### Target density of states near the Fermi level: candidates among crystals that contain tantalum

The aim is to find, among 14 crystals that contain tantalum, one with a density of states near the Fermi level of 0.403 states/eV per atom to within 0.020 states/eV per atom. Each candidate is calculated in turn with PBEsol in FLEUR MaX-R8.1. Structures used here come from earlier relaxations with r2SCAN. The following table gives the known mean atomic mass for all candidates.

```
candidate,structure,mean atomic mass (u)
TiTa2C3,P-3m1,74
Ta3Nb3Zn4,Amm2,108
TiTaW5Mo,R3m,155
TiTa2Nb2Ru5,P4/mmm,110
Ta3Cr5,P4/mmm,100
TaW2N3,R32,98
Ti2TaMoSi4,Pmm2,61
Ca2ZrTaO6,P4/mmm,45
TaWAs2,Pmm2,129
Ta3Pd,Pm-3n,162
ZrTaN,P4/nmm,95
Ta2N,P-31m,125
TaNb2N3,P-3m1,68
TaSi2,Cmcm,79
```

Earlier results for crystals that contain tantalum show that those with a higher mean atomic mass mostly have a higher density of states near the Fermi level. This guides the choice of candidates.

First, TaW2N3: the result is 0.453 states/eV per atom.

Since the value is above the target, we turn to ZrTaN, with a lower mean atomic mass of 95 u. It returns 0.466 states/eV per atom.

ZrTaN did not follow the expected trend: its result lies further from the target. Other factors besides the mean atomic mass matter, and the search continues. To bring the value down, the next candidate has a lower mean atomic mass. This is TaSi2 at 79 u, giving 0.411 states/eV per atom.

That meets the target of 0.403 states/eV per atom within the tolerance. The search ends here, after three runs.